**The mean nearest-neighbour distance of ZrHfTa2Si4 (Pmm2) as we varied the biaxial strain in the (001) plane**

We wanted to find the biaxial strain in the (001) plane at which ZrHfTa2Si4 (Pmm2) had a mean nearest-neighbour distance of 2.736 Å, give or take 0.002 Å. For that we ran r2SCAN in GPAW 26.7.0. Only the settings -2, -1, 0, +1 and +2 % are admissible for the calculations.

The first run, at 0 %, gave 2.723 Å. At this point the value was too low. We knew that stretching a crystal usually moves its atoms apart, so we moved to +2 %, which gave 2.747 Å.

The linear estimate from the last two runs put the target at about +1.1 %, so we went to +1 %, the nearest available setting. That gave 2.735 Å. That was within the tolerance, so we stopped there.